## Search among crystals of space group R-3m that contain tellurium for a given Young's modulus

Task: among 10 crystals of space group R-3m that contain tellurium, find one with a Young's modulus of 53.8 GPa (tolerance 2.0 GPa). Method: PET-OMAD-S, in UPET, one candidate per run. For each candidate, the volume per atom is already available from earlier calculations:

```
candidate   volume per atom (Å³)
CsBiTe2                   39.840
LuTlTe2                   31.764
Mg7Te6Se                  24.904
LiGaTe2                   23.781
Ga2TeS                    20.960
TlSbTe2                   32.214
HgPbTe2                   30.001
RbLuTe2                   35.202
Mg8Te3Se4S                21.934
AgInTe2                   26.113
```

Among crystals of space group R-3m that contain tellurium, a larger volume per atom has mostly gone with a lower Young's modulus in earlier results. The choice of candidate follows this trend. The first candidate is Mg7Te6Se. Its Young's modulus: 76.8 GPa. Too high. Next candidate, larger in volume per atom: TlSbTe2 (32.214 Å³), with 45.1 GPa. The linear estimate for the volume per atom is about 30.208 Å³, and of the remaining candidates HgPbTe2 comes nearest, with 30.001 Å³. It gives 32.1 GPa. The result for HgPbTe2 moved away from the target, against the rule of thumb. So volume per atom is not all that counts. The search continues. Since the last result is too low, the next candidate has a smaller volume per atom: AgInTe2, at 26.113 Å³, giving 54.3 GPa. This meets the target of 53.8 GPa, so the search ends with this crystal.